**Which of the crystals that contain molybdenum reaches a given density**

The question here is which of 8 crystals that contain molybdenum reaches a density of 7.25 g/cm³, within 0.30 g/cm³. Candidates are calculated one after the other with r2SCAN+D3(BJ), using the unnamed code. The search uses the mean atomic mass of each candidate, already known and given in this table.

| candidate | structure | mean atomic mass (u) |
|---|---|---|
| Re2Mo2SeS7 | P3m1 | 72.3 |
| MoS2 | P6_3/mmc | 53.4 |
| TaMoN2 | P-6m2 | 76.2 |
| WMoN2 | P-6m2 | 77.0 |
| VMoN2 | P-6m2 | 43.7 |
| NbMoN2 | P-6m2 | 54.2 |
| TiMoSe2S2 | P3m1 | 61.0 |
| MoP | WC type | 63.5 |

Earlier results for crystals that contain molybdenum show that those with a higher mean atomic mass mostly have a higher density. This guides the choice of candidates. The first candidate is WMoN2, and its density comes out as 12.70 g/cm³. Too high, so the next choice is MoS2, whose mean atomic mass is lower (53.4 u). The result is 4.95 g/cm³. Drawing a straight line through the last two points gives a mean atomic mass of roughly 60.4 u for the target, and the nearest remaining candidate, TiMoSe2S2 (61.0 u), yields 5.12 g/cm³. To bring the result up, the search picks a crystal with a higher mean atomic mass: MoP (63.5 u). It gives 7.42 g/cm³. This crystal fits the search, and no further candidates are needed.